Among 9 crystals that contain titanium, one is sought whose formation energy is −0.85 eV/atom, within 0.10 eV/atom. Each candidate is calculated in turn, using PBEsol in Quantum ESPRESSO 7.5. Below, the mean nearest-neighbour distance of each candidate is given. All values stem from earlier calculations.

| candidate | structure | mean nearest-neighbour distance (Å) |
|---|---|---|
| BaSrHfTiO6 | P4mm | 2.14 |
| Ti2NbMoO8 | C2/m | 1.97 |
| Ti2Al3N3O4 | I-4m2 | 1.92 |
| ZrHf2Ti2N5 | I4/mmm | 2.17 |
| TiAlFe2 | Heusler | 2.49 |
| TiAl3Ru4 | Im-3m | 2.59 |
| Y2TiPbO6 | R32 | 2.03 |
| Li4ZrTi3 | I4mm | 2.82 |
| TiCo2Mo | Cmmm | 2.57 |

Among crystals that contain titanium, the mean nearest-neighbour distance and the formation energy mostly rise together. So a larger mean nearest-neighbour distance points to a higher formation energy. This guides the next choice.

The first calculation is for Y2TiPbO6. Its formation energy is −2.72 eV/atom.

The value is too low. So the search moves to a larger mean nearest-neighbour distance. The next candidate is TiAlFe2 (2.49 Å), which gives −0.48 eV/atom.

This lies above the target. A crystal with a smaller mean nearest-neighbour distance is tried next: ZrHf2Ti2N5, at 2.17 Å. The result is −1.92 eV/atom.

The wanted mean nearest-neighbour distance lies between 2.17 Å and 2.49 Å, judging by the results and the rule that guided the search. No untried candidate falls in this range. The search therefore ends here, after three runs. The closest value was −0.48 eV/atom, for TiAlFe2.